Target: band gap of 5.0 eV ± 0.2 eV among 11 crystals that contain tin. Candidates are calculated one by one with GLLB-SC in GPAW. Before the calculations, each structure was relaxed using PBE.

Known mean atomic mass of each candidate:

| candidate | structure | mean atomic mass (u) |
|---|---|---|
| K2SnBr6 | Fm-3m | 75.1 |
| MgSnAs2 | I-42d | 73.2 |
| AuSn2AsO6 | Pmm2 | 60.5 |
| HfSnO4 | P-4m2 | 60.2 |
| Sr2TiSnO6 | I4/m | 43.8 |
| SnPbO3 | P4mm | 74.8 |
| Mg4SiGe2SnN8 | P1 | 31.3 |
| Si2Ge3Sn | Pmn2_1 | 65.5 |
| HfSnC2 | P-4m2 | 80.3 |
| MgSnO3 | R-3 | 38.2 |
| SnO2 | Fd-3m | 50.2 |

For crystals that contain tin, earlier results link mean atomic mass and band gap: where the mean atomic mass is higher, the band gap is mostly smaller. This sets the order of the search. HfSnO4 is calculated first and gives 3.7 eV. To bring the value up, Sr2TiSnO6 is chosen for its lower mean atomic mass (43.8 u). Result: 5.0 eV. Sr2TiSnO6 meets the target with 5.0 eV.